Finding the share of Si replaced by Ge at which NiSi2 (fluorite) reaches a chosen shear modulus

Calculations with PET-OMAD-S in UPET 0.3.1 are used to find out which share of Si replaced by Ge brings the shear modulus of NiSi2 (fluorite) to 31 GPa, to within 1 GPa. No settings other than 0, 37.5, 50, 75 and 100 % can be used in the calculations.

The value at 50 %, the first setting tried, is 39 GPa. This is too high, and one run alone does not show which way to go, so a second run is made at 75 %. It gives 35 GPa. Following a straight line through the last two points, the target should be reached at about 100 %. At 100 %, the closest setting available, the result is 31 GPa. This is within the tolerance of the target, so the search ends here.